Using tblite 0.8.0 with GFN1-xTB, we searched for the biaxial strain in the (0001) plane that brought the minimum optical phonon frequency of VN (NiAs type) to 198.8 cm⁻¹, within a tolerance of 0.7 cm⁻¹. Only the settings -1, -0.5, 0, +0.5 and +1 % were available for the calculations.

The first run, at 0 %, gave 192.3 cm⁻¹.

As the value lay below the target and its dependence on the setting was not yet known, a second point at +1 % was calculated. It gave 185.7 cm⁻¹.

A straight line through the last two runs reached the target at about −0.98 %. The nearest available setting, −1 %, gave 198.7 cm⁻¹.

The target of 198.8 cm⁻¹ was thus met within the tolerance, and no further runs were made.